Locating a prescribed change in volume per atom within a set of lanthanum-doped crystals

Among 8 lanthanum-doped crystals, the aim is to find one with a change in volume per atom of 3.932 %, within 0.200 %. The change in volume per atom is calculated with PBEsol in the unnamed code, one candidate at a time.

The distance to the site's neighbours of every candidate is known from earlier calculations. The following table collects these values.

| candidate | crystal structure | defect | mean distance to neighbours (Å) |
|---|---|---|---|
| Y3TaO7 | Cmcm | La-doped, cell of 44 atoms | 2.525 |
| ThPdSn | half-Heusler | La-doped, cell of 24 atoms | 2.968 |
| ThOs2B2 | Fddd | La-doped, cell of 30 atoms | 3.015 |
| MnZnO3 | R32 | La-doped, cell of 40 atoms | 2.408 |
| YSi2 | I4_1/amd | La-doped, cell of 30 atoms | 3.106 |
| YNi | Pnma | La-doped, cell of 32 atoms | 2.900 |
| WN | WC type | La-doped, cell of 36 atoms | 2.402 |
| ThSbTe | P4/nmm | La-doped, cell of 24 atoms | 3.286 |

Among lanthanum-doped crystals, a larger distance to the site's neighbours mostly goes with a smaller value of the change in volume per atom, according to earlier results. The search uses this relation.

The search starts with La-doped ThSbTe, which gives 0.473 %.

The target lies above this value. The next crystal should have a smaller distance to the site's neighbours, and La-doped Y3TaO7, at 2.525 Å, is chosen. Its result is 1.073 %.

Too low a value calls for a smaller distance to the site's neighbours. The candidate La-doped WN, with 2.402 Å, is calculated next and gives 4.594 %.

A straight line through the last two results puts the target at a distance to the site's neighbours of about 2.425 Å. Of the remaining candidates, La-doped MnZnO3 comes nearest, with 2.408 Å. It gives 4.577 %.

The search ends without a match. The results so far and the rule that guided the search put the distance to the site's neighbours of the wanted crystal between 2.408 Å and 2.525 Å. None of the untried candidates falls in that range. The closest result was that of La-doped MnZnO3, at 4.577 %.